# Looking through crystals of three elements for the right phonon-limited resistivity at 300 K

In this example we search 8 crystals of three elements for one with a phonon-limited resistivity at 300 K of 19.59 μΩ cm, within 2.00 μΩ cm. Each candidate's phonon-limited resistivity at 300 K is calculated in turn with PBEsol in the unnamed plane-wave code.

Earlier calculations provide the following values of the Drude plasma energy for the candidates.

```
candidate	structure	Drude plasma energy (eV)
LaRuC	P4/nmm	3.5
TiCu4Ru	F-43m	2.5
Mg3InC	Pm-3m	5.8
Al2NiRu	Heusler	4.9
TiWGe4	P4/mmm	4.5
Zr2HfN3	P-3m1	8.2
AlCuPt2	P4/mmm	4.1
VWSi4	Cmmm	3.8
```

We can use earlier results for crystals of three elements here: those with a higher Drude plasma energy mostly have a lower phonon-limited resistivity at 300 K, so this guides the choice.

First, AlCuPt2: the calculation gives 11.36 μΩ cm.

That is too low, so we pick a crystal with a lower Drude plasma energy: LaRuC, whose Drude plasma energy is 3.5 eV. It gives 70.52 μΩ cm.

Fitting a straight line to the last two results, we expect the target near a Drude plasma energy of 4.0 eV. We try VWSi4, the nearest remaining candidate at 3.8 eV, and get 13.49 μΩ cm.

Here the search finishes, and it has not turned up the crystal we wanted. Based on our results and on the rule used to choose candidates, a Drude plasma energy between 3.5 eV and 3.8 eV would be expected, but none of the candidates still untried has one. Of everything we computed, VWSi4's value of 13.49 μΩ cm was the closest.